Search for a wanted shear modulus among crystals that contain bismuth

We look for a crystal with a shear modulus of 36.2 GPa, within 0.8 GPa, among 8 crystals that contain bismuth. Candidates are calculated one at a time with PBE+D3(BJ), using CP2K. For each candidate, the formation energy has been calculated before. These values are collected in the table below.

| candidate | structure | formation energy (eV/atom) |
|---|---|---|
| BiSb | R3m | -0.0117 |
| AlInBi2 | P3m1 | 0.1254 |
| CsBiO2 | R-3m | -1.2583 |
| BiSbTe2Se | P2/m | -0.2398 |
| BiSbBr6 | C2 | -0.9204 |
| KBiO2 | R-3m | -1.3740 |
| RbBiO2 | R-3m | -1.3202 |
| Al4BiSb3 | Pmm2 | -0.0425 |

In earlier results for crystals that contain bismuth, the formation energy and the shear modulus mostly move in opposite directions, so that a higher formation energy tends to mean a lower shear modulus. The candidates are picked with this in mind.

We start with RbBiO2, which gives 38.2 GPa.

This is too high, so the next candidate has a higher formation energy: CsBiO2, whose formation energy is -1.2583 eV/atom. It gives 36.1 GPa.

This is the crystal the search was looking for.